### Using share of Ta replaced by Nb to adjust the band gap of NaTaO3 (cubic perovskite)

Our task is to find the share of Ta replaced by Nb that brings the band gap of NaTaO3 (cubic perovskite) to 2.297 eV, within 0.040 eV. Each trial is a calculation with PBE, run in GPAW 26.7.0. The atomic positions and cell shapes had already been relaxed with LDA. The present calculations start from those structures. Only a fixed set of settings can be run: 0, 25, 50, 75 and 100 %.

A first calculation at 25 % gives 2.187 eV. We are below the target so far. To learn which way to go, we calculate at 75 % as well, which gives 1.864 eV.

A linear estimate from the last two runs puts the target at about 8 %. The closest setting we can use is 0 %, and it gives 2.385 eV. We have now tried 0 % and 25 %, which sit next to each other among the settings. Their results lie on either side of 2.297 eV, but neither is close enough. The best we can report is 0 %, with 2.385 eV. A straight line between the two points meets the target at roughly 11 %.